**Volume per atom among crystals that contain magnesium**

Goal: among 10 crystals that contain magnesium, find one with a volume per atom of 11.34 Å³, within 0.90 Å³. Volume per atom is calculated one candidate at a time with PET-OMat-S in UPET. Available beforehand: mean atomic mass for every candidate.

```
candidate           mean atomic mass (u)
Mg3Te2Se (C2/m)                       68
SrMg2FeH8 (P-3m1)                     17
Mg3HgTe3S (P3m1)                      86
MgCd2HgS4 (I-42m)                     72
SrMg2As2 (P-3m1)                      57
Y2MgTe4 (P-6m2)                      102
Mg3ReH7 (P6_3/mmc)                    24
CsMgCl3 (P6_3/mmc)                    53
CaMgTa2N4 (I-4m2)                     60
MgTi2CoO6 (R3)                        27
```

Earlier results on crystals that contain magnesium show a trend: where mean atomic mass is higher, volume per atom is mostly larger. Candidates are chosen with this in mind.

First candidate: SrMg2As2. Volume per atom: 25.55 Å³.

The result is above target, so Mg3ReH7, with a lower mean atomic mass of 24 u, is next. It gives 9.80 Å³.

Line through the last two results: mean atomic mass ≈ 27 u. Nearest candidate left is MgTi2CoO6 at 27 u. It gives 10.56 Å³.

Target met. This crystal ends the search after three runs.